### Which biaxial strain in the (0001) plane gives NbW4MoC6 (P-6m2) the wanted density

The question here is which biaxial strain in the (0001) plane brings the density of NbW4MoC6 (P-6m2) to 13.623 g/cm³, within 0.030 g/cm³. I ran PBEsol in VASP to find it. The available runs cover -3, -2, -1 and 0 % and nothing in between.

The run at -1 % comes out at 13.419 g/cm³. At this point the value was too low, and it is known that stretching a crystal usually lowers its density. Following that, I tried -3 %, which gave 13.860 g/cm³. The linear estimate from the last two points is -1.9 %. I take -2 % as the nearest available setting. It gives 13.639 g/cm³. This lies close enough to the target of 13.623 g/cm³, and I stopped after three runs.